Using rigid-ion Morse in LAMMPS 22 Jul 2025, we look for the biaxial strain in the (0001) plane at which MgZnO2 (R-3m) has a volume per atom of 9.479 Å³, give or take 0.030 Å³. Calculations are only available at the following settings: 0, +1.5, +3 and +4.5 %.

To begin with, we calculate at 0 % and get 9.286 Å³. The value so far is too low. Since stretching a crystal usually gives it more volume, the next setting to try is +1.5 %, which gave 9.478 Å³. That is inside the tolerance for a target of 9.479 Å³, so we stop after two runs.